Calculations with PBEsol in Quantum ESPRESSO 7.5 were used to find the biaxial strain in the (100) plane at which the band gap of SiGe2SnO8 (Imm2) came to 1.15 eV, to within 0.04 eV. Runs were available for -1.5, 0, +1.5 and +3 %, and only for these.

Starting at 0 %, the calculation returned 1.71 eV. A second run was made at −1.5 %, because the value was too high and one run did not show the direction. This run gave 1.99 eV. A linear estimate from the last two runs put the target at about +3.0 %. The run was made at +3 %, the closest setting available, and gave 1.16 eV. Since this met the target within the tolerance, the search was complete after three runs.